### Screening crystals that contain platinum by maximum zone-centre phonon frequency without LO shift

I look among 10 crystals that contain platinum for one with a maximum zone-centre phonon frequency without LO shift of 276 cm⁻¹ within 7 cm⁻¹, calculating each candidate in turn with PBE in VASP.

The mean atomic mass of each candidate is already known and is listed below.

| candidate | mean atomic mass (u) |
|---|---|
| LiPtClO6 (P312) | 37 |
| AlPt2 (I4/mmm) | 139 |
| MnPtAs (half-Heusler) | 108 |
| Pd5PtSi3 (Amm2) | 90 |
| ZrPtSi (Pnma) | 105 |
| Hf2NiPtGe2 (P-4m2) | 126 |
| PtBi (NiAs type) | 202 |
| FePt3 (Cu3Au type) | 160 |
| TiZn2Pt (Heusler) | 93 |
| Fe2Co2NiPt (P4/mmm) | 81 |

For crystals that contain platinum, a higher mean atomic mass has mostly gone with a lower maximum zone-centre phonon frequency without LO shift in earlier results, and this guided my choice.

My first calculation is for Hf2NiPtGe2 and gives 231 cm⁻¹. That is too low, so I take a crystal with a lower mean atomic mass next: MnPtAs, with 108 u. It gives 194 cm⁻¹. Contrary to the rule of thumb, MnPtAs took the value further from the target. The mean atomic mass clearly does not decide everything, and I go on. To bring the value up, I pick Fe2Co2NiPt, with a lower mean atomic mass (81 u), and get 277 cm⁻¹. After three runs, Fe2Co2NiPt reaches the target with 277 cm⁻¹.